The aim is to find the share of P replaced by As at which GeP (single layer) has a lattice parameter b of 22.22 Å, within 0.04 Å. Method: PBE in GPAW. Runs are possible only at the following settings: 0, 33.3, 50, 83.3 and 100 %.

A run at 83.3 % yields 22.10 Å.

This falls short of the target. To find the direction, a second run is made at 33.3 %. The result is 21.66 Å.

A straight line through the last two runs reaches the target at about 97 %. The nearest available setting is 100 %, which gives 22.20 Å.

This meets the target of 22.22 Å within the tolerance, and the search ends after three runs.

For reference, the runs above are listed here in the order they were done.

```
share replaced (%)  b (Å)
83.3                22.10
33.3                21.66
100                 22.20
```